Calculations with PBEsol in VASP are used to find the pressure at which the lattice parameter a of Al2GaN3 (P4/nmm) is 2.83 Å, within 0.01 Å. The available runs are restricted to 0, 5, 10 and 20 GPa, and no intermediate settings can be computed.

The initial run is made at 0 GPa and yields 2.90 Å. The current value is too high. It is known that pressure usually shortens the lattice parameters. The search therefore moves to 10 GPa, which yields 2.87 Å.

Linear estimation from the last two results places the target near 23.3 GPa. The closest setting available is 20 GPa, where the value is 2.84 Å. This value meets the target of 2.83 Å within the tolerance, and no further run is needed.